This search asks at which strain along a shortest lattice vector under uniaxial stress the band gap of GeSnSe2S2 (single layer) reaches 0.233 eV, within 0.008 eV. LDA calculations in VASP answer it. A prior relaxation with r2SCAN provides the crystal structures for these calculations. Runs exist only at the following settings: -1.2, 0, +1.2 and +2.4 %.

A first run at +1.2 % returns 0.378 eV.

Since the value is too high and one run gives no direction, the next run goes to -1.2 %. It returns 0.238 eV.

That matches the target of 0.233 eV within the tolerance, and the search ends after two runs.